We want the biaxial strain in the (001) plane at which the mean nearest-neighbour distance of In2TeSe (Cm) reaches 2.709 Å, within 0.001 Å, and we find it with PBE+D3(BJ) calculations in VASP 6.6.1. Here the calculations cover -3.6, -2.4, -1.2 and 0 % and no other settings.

Our first try is at 0 %, and it comes out at 2.729 Å. Right now we are too high. Here the physics helps: stretching a crystal usually moves its atoms apart. That points us to -2.4 %, which gives 2.709 Å. That falls inside the tolerance around the target, and we are done after two runs.